At which pressure does the mean nearest-neighbour distance of AlBN2 (Amm2) come to 1.5540 Å, within 0.0004 Å? I tried to answer this with PBE+D3(BJ) calculations in Quantum ESPRESSO. I could only run the calculations at 0, 2, 4 and 6 GPa, so the answer has to come from those settings.

The first calculation, at 0 GPa, comes out at 1.5594 Å.

So far the value was too high. It is well established that pressure usually brings the atoms closer together, so the next setting to try was 4 GPa, and it gave 1.5538 Å.

This is within the tolerance, so the search is over.